The search covers 9 chlorine-doped crystals that contain sulfur. Target: a substitution energy of 0.72 eV, within 0.05 eV. Each candidate is calculated in turn, with PET-OMat-S in UPET.

Each candidate has a distance to the site's neighbours from earlier calculations. These are listed below.

```
candidate	crystal structure	defect	mean distance to neighbours (Å)
RuS2	Pa-3	Cl-doped, cell of 24 atoms	2.463
Al2CuS2O2	Imma	Cl-doped, cell of 28 atoms	2.539
Mg2SeS	P-4m2	Cl-doped, cell of 32 atoms	2.667
GaCuSeS	Cc	Cl-doped, +0.75% biaxial strain in the (001) plane, cell of 32 atoms	2.731
Zn3Cd2Te2S3	R3m	Cl-doped, cell of 40 atoms	2.831
Mg2Zn2BeS5	R3m	Cl-doped, cell of 40 atoms	2.503
Mg2Pb4Se3S3	Cm	Cl-doped, cell of 24 atoms	3.127
Zn3SeS2	P3m1	Cl-doped, cell of 24 atoms	2.626
Ge4TeSe2S	R3m	Cl-doped, cell of 32 atoms	2.876
```

Among chlorine-doped crystals that contain sulfur, a larger distance to the site's neighbours mostly goes with a lower substitution energy. Earlier results show this. The choice of candidate follows it.

1. Cl-doped RuS2 is calculated first. It gives 1.00 eV.
2. That is too high. The next candidate has a larger distance to the site's neighbours: Cl-doped Al2CuS2O2, at 2.539 Å. It gives -0.81 eV.
3. Fitting a straight line to the last two points gives a distance to the site's neighbours of about 2.475 Å. Cl-doped Mg2Zn2BeS5, at 2.503 Å, is the nearest match left. It yields 0.72 eV.

This is the crystal that was looked for. The search took three runs.